Which of 9 crystals of space group Fmm2 has a maximum zone-centre phonon frequency without LO shift of 428 cm⁻¹, within 10 cm⁻¹? Candidates were calculated one after another with SevenNet-l3i5 in SevenNet 0.13.0.

The volume per atom of each candidate, known from earlier calculations, is listed in the following table.

\begin{tabular}{lr}
\hline
candidate & volume per atom (Å³) \\
\hline
Al4P2TeSe & 21.888 \\
FePd3B2 & 11.366 \\
Li2Hg2Sn2Sb3As & 29.390 \\
FeCo3B2 & 8.752 \\
K2Sr8Si3S5 & 29.784 \\
Si3CO8 & 15.700 \\
Au12Pb3Sb & 21.912 \\
Si3Ge & 22.299 \\
CdCu2SiSe2S2 & 21.280 \\
\hline
\end{tabular}

The choice of the next candidate was based on earlier results for crystals of space group Fmm2, in which a larger volume per atom mostly accompanies a lower maximum zone-centre phonon frequency without LO shift.

For Au12Pb3Sb, the first candidate, the calculated maximum zone-centre phonon frequency without LO shift is 143 cm⁻¹.

Being too low, the value calls for a smaller volume per atom. For Si3CO8, with 15.700 Å³, the result is 1305 cm⁻¹.

From the last two results, a straight line meets the target at a volume per atom of roughly 20.388 Å³. Among those left, CdCu2SiSe2S2 is nearest with 21.280 Å³, and its result is 442 cm⁻¹.

Assuming a linear relation between the last two points, the target corresponds to a volume per atom of roughly 21.371 Å³. Among the candidates left, Al4P2TeSe is closest at 21.888 Å³, and it yields 420 cm⁻¹.

The target is reached for Al4P2TeSe, at 420 cm⁻¹, after four runs in total.